**Finding the strain along [100] under uniaxial stress at which Ba2ZrTiO6 (P4/mmm) reaches a set uniaxial stress**

The question is at which strain along [100] under uniaxial stress the uniaxial stress of Ba2ZrTiO6 (P4/mmm) comes to -2.5 GPa, within 0.5 GPa. The runs use r2SCAN in the unnamed plane-wave code. Runs are possible only at -2, -1, +1 and +2 %.

At -2 %, the first run gives -5.6 GPa. The value so far is too low. Since more stretching needs more tensile stress, the next setting is -1 %. It gives -2.8 GPa. The target -2.5 GPa is met within the tolerance. The search ends here.